Among 14 films that contain aluminium, one with an ionisation energy of 5.563 eV, within 0.040 eV, was sought. Each candidate was calculated in turn with HSE06@PBE in GPAW. Relaxed structures were taken from prior PBEsol calculations.

The band gap of each candidate was known from earlier calculations and is listed below.

| candidate | crystal structure | film | band gap (eV) |
|---|---|---|---|
| Al2GaInP4(11-20) | P3m1 | 7.8 Å | 2.55 |
| AlN(110) | zinc blende | 7.7 Å | 3.57 |
| AlGa2As3(100) | Imm2 | 10.1 Å | 1.41 |
| AlGa3In2As6(10-10) | P31m | 12.3 Å | 1.64 |
| InAlN2(11-20) | R3m | 5.0 Å | 1.57 |
| GaAlAs2(11-20) | – | 8 Å, As at the surface | 1.69 |
| Al3Sb2P(100) | Imm2 | 6.3 Å | 0.64 |
| Al3GaIn2N6(10-10) | – | 9 Å, In at the surface | 2.09 |
| AlInTeC(11-20) | R3m | 5.8 Å | 1.00 |
| Al5As2P3(100) | Imm2 | 5.9 Å | 0.95 |
| Al3InAs4(010) | Cm | 6.1 Å | 0.92 |
| Al2InP3(100) | I-4m2 | 7.9 Å | 1.98 |
| Al2In2BAs5(010) | Cm | 7.9 Å | 1.47 |
| AlGaO3(001) | C2/m | 5.6 Å | 3.91 |

Among films that contain aluminium, a larger band gap mostly went with a higher ionisation energy in earlier results, and the search made use of this.

The first calculation, for AlN(110), gave an ionisation energy of 6.427 eV.

The value exceeded the target, so the search moved to a smaller band gap, taking Al2GaInP4(11-20) (2.55 eV). It gave 6.051 eV.

The straight line through the two latest results met the target at a band gap of about 1.23 eV, and AlGa2As3(100), at 1.41 eV, was the nearest candidate left. It gave 5.437 eV.

A straight line through the last two results put the target at a band gap of about 1.64 eV. Of the crystals left, AlGa3In2As6(10-10) came nearest (1.64 eV), and it gave 5.315 eV.

For AlGa3In2As6(10-10), the value moved the wrong way despite the rule of thumb, which showed that the band gap was not the only factor. The search was continued. To raise the value, a larger band gap was needed. Al2InP3(100), with a band gap of 1.98 eV, came next and gave 5.946 eV.

A linear estimate from the last two results placed the target near a band gap of 1.77 eV. The closest remaining candidate was GaAlAs2(11-20), at 1.69 eV, which gave 5.537 eV.

The search ended here, since this crystal was the one being looked for.